**A crystal with the wanted minimum direct gap among crystals that contain titanium**

Here is how I searched 8 crystals that contain titanium for a minimum direct gap of 2.714 eV, within 0.080 eV. The runs used r2SCAN+SOC in VASP, one candidate at a time. All crystal structures come from an earlier relaxation with r2SCAN. These are the known mean atomic masses of the candidates:

| candidate | structure | mean atomic mass (u) |
|---|---|---|
| TiO2 | fluorite | 27 |
| TiSnF6 | Fm-3m | 35 |
| TiPt2SnS8 | C2/m | 68 |
| BaTiO3 | cubic perovskite | 47 |
| MgTiN2 | P3m1 | 25 |
| TiO2 | Pbcn | 27 |
| TiMnAlPt | F-43m | 81 |
| TiFe2Si | Heusler | 47 |

For crystals that contain titanium, earlier results show a clear trend. A higher mean atomic mass usually means a smaller minimum direct gap. So I picked candidates with that in mind. The first candidate was BaTiO3. Its minimum direct gap came out at 2.244 eV. The result was below the target. So I went to a lower mean atomic mass and chose TiSnF6 (35 u). That gave 2.726 eV. That matches 2.714 eV within the tolerance. This is the one. It took two runs.